### A survey of crystals of space group Pm for a target Young's modulus

To identify, among 12 crystals of space group Pm, a crystal with a Young's modulus of 365 GPa to within 10 GPa, PET-OMat-S calculations in UPET 0.3.1 are carried out for one candidate after another. Previous calculations provide the formation energy for all of the candidates. These values are given below.

| candidate | formation energy (eV/atom) |
|---|---|
| Al4B4P3N5 | -0.51 |
| NbCo4Ni3Si4 | -0.42 |
| GeSn2C | 0.49 |
| Si4GeSn2C5 | 0.28 |
| TaNbVCN2 | -0.71 |
| Fe3CoNi4 | -0.01 |
| Al2GaInSb2As2 | -0.22 |
| In3SbP2 | -0.15 |
| Ta4NbWCN5 | -0.93 |
| BaZn4Pb7S12 | -0.71 |
| Zr3Hf3C2N4 | -1.57 |
| Al2Ga4As5N | -0.35 |

Among crystals of space group Pm, a higher formation energy has generally gone together with a lower Young's modulus in earlier results. The search makes use of this. The calculation for In3SbP2, the first candidate, yields 66 GPa. To raise the result, a candidate with a lower formation energy is needed, and Zr3Hf3C2N4 (-1.57 eV/atom) is calculated next, giving 370 GPa. The result agrees with the target of 365 GPa to within the tolerance, so this crystal is the one required.